### Finding the share of P replaced by Sb that gives GaIn4P5 (Imm2) a chosen lattice parameter b

The aim here is a lattice parameter b of 21.4238 Å for GaIn4P5 (Imm2), to within 0.1000 Å, by adjusting the share of P replaced by Sb. Each trial is a calculation with PBEsol in VASP 6.6.1. It helps to keep in mind that the calculations cover just 0, 40, 60, 80 and 100 %, and nothing beyond these settings.

We begin at 0 %, which gives 20.4810 Å. The first run already used a setting at one end of the available range, and its result came out too low. That leaves only settings on one side to try, so the next run uses 60 %. It gives 21.7608 Å. A straight line through the last two runs reaches the target at about 44 %. The nearest available setting is 40 %, which gives 21.4295 Å. This result is within the tolerance, which brings the search to an end.